# On the share of S replaced by As required for a prescribed distance to the site's neighbours of KYS2 (R-3m)

For KYS2 (R-3m), the share of S replaced by As is sought at which the distance to the site's neighbours comes to 2.8352 Å, with a tolerance of 0.0200 Å. The runs are PET-OMat-S calculations performed in UPET. Within the present scheme, calculations are possible exclusively at 0, 7.14, 12.5 and 25 %.

At 7.14 %, the first calculation yields 2.8729 Å. The value exceeds the target. Since one run does not indicate the direction of change, a second calculation is made at 0 %. It gives 2.7704 Å. The available settings do not include one that reaches 2.8352 Å within the tolerance. The results for the neighbouring settings 0 % and 7.14 % lie on either side of it, with 7.14 % the closer at 2.8729 Å. Linear interpolation between these results gives about 4.5 %.